# Adjusting biaxial strain in the (0001) plane to set the density of CuAu2Ge3 (P-3m1)

Calculations with PBE in VASP were used to find the biaxial strain in the (0001) plane that brings the density of CuAu2Ge3 (P-3m1) to 9.891 g/cm³ within 0.010 g/cm³. Within this data set, the setting takes the values -0.75, 0, +0.75 and +1.5 % only.

A first run was made at 0 %. It gives 9.977 g/cm³.

The value obtained so far is too high, and stretching a crystal usually lowers its density. The search therefore moved to +0.75 %, where the result is 9.886 g/cm³. This value lies within the tolerance of the target, and the search stops here.